Which of 10 point defects in crystals that contain aluminium has a substitution energy of 0.8 eV, within 0.1 eV? We calculated the substitution energy one candidate at a time with PBEsol in Quantum ESPRESSO.

The distance to the site's neighbours of every candidate is available from earlier calculations and is collected here.

```
candidate  crystal structure                                                              defect  mean distance to neighbours (Å)
AlN                rock salt                                           B-doped, cell of 32 atoms                            1.926
Zr4AlPb                P-6m2                                          Hf-doped, cell of 36 atoms                            3.081
AlGaMo6                 Pm-3                                          Zn-doped, cell of 32 atoms                            2.741
Al8CdCu3                Cmmm                                          Ag-doped, cell of 24 atoms                            2.597
Sc2AlInN4               Pmm2                                          Sn-doped, cell of 32 atoms                            2.237
Ti2AlN              P6_3/mmc                                           S-doped, cell of 32 atoms                            2.228
MgAl2C2                P-3m1                                          Sn-doped, cell of 30 atoms                            2.209
Al2InAs3                P3m1  Sn-doped, −1% biaxial strain in the (0001) plane, cell of 24 atoms                            2.642
AlCoCu          half-Heusler                                          Ag-doped, cell of 24 atoms                            2.520
Sc3AlN4                 Cmmm                                           C-doped, cell of 32 atoms                            2.207
```

Earlier results for point defects in crystals that contain aluminium show that those with a larger distance to the site's neighbours mostly have a lower substitution energy, which guides the choice among these candidates.

1. For S-doped Ti2AlN, the first candidate, the substitution energy is 2.6 eV.
2. Too high, so a larger distance to the site's neighbours was needed next. Sn-doped Al2InAs3, with a distance to the site's neighbours of 2.642 Å, yields 1.5 eV.
3. The result exceeds the target, so the next choice was Zn-doped AlGaMo6, with its larger distance to the site's neighbours of 2.741 Å. It gives 0.8 eV.

With this the target of 0.8 eV is met within the tolerance, and this crystal is the answer.